# Screening crystals that contain lead for band gap

Calculations with G0W0@PBEsol in VASP 6.6.1, carried out for one candidate at a time, are used to find which of 11 crystals that contain lead has a band gap of 1.305 eV within 0.090 eV. A relaxation with r2SCAN preceded these calculations and supplied the crystal structures. The candidates and their previously known mean atomic mass are as follows.

| candidate | structure | mean atomic mass (u) |
|---|---|---|
| HfTiPb2O6 | I4mm | 74 |
| Ca2Pb | antifluorite | 96 |
| MgPbSe2 | P6_3mc | 97 |
| ZrTiPb2O6 | P4/mmm | 65 |
| PbTe | rock salt | 167 |
| ZrAl2PbO6 | P4/mmm | 45 |
| Si9Pb | I-4 | 46 |
| CsPbBr3 | cubic perovskite | 116 |
| HfTiPb2O6 | P4/mmm | 74 |
| Pb2SeS | P-3m1 | 131 |
| MgPbS2 | P3m1 | 74 |

The choice of candidates rests on a trend seen in earlier results for crystals that contain lead, where a higher mean atomic mass mostly comes with a smaller band gap.

1. For the first candidate, HfTiPb2O6 (P4/mmm), the calculation gives 2.818 eV.
2. This is too high, so a crystal with a higher mean atomic mass is taken next: Pb2SeS, whose mean atomic mass is 131 u. It gives 0.757 eV.
3. By a linear estimate, the target corresponds to a mean atomic mass of about 116 u. CsPbBr3, whose mean atomic mass of 116 u is nearest among the remaining candidates, yields 2.599 eV.

The search ended without a match. The results so far and the rule that guided the search place the wanted crystal at a mean atomic mass between 116 u and 131 u, but none of the untried candidates lies in that range. The closest result was that of Pb2SeS, at 0.757 eV.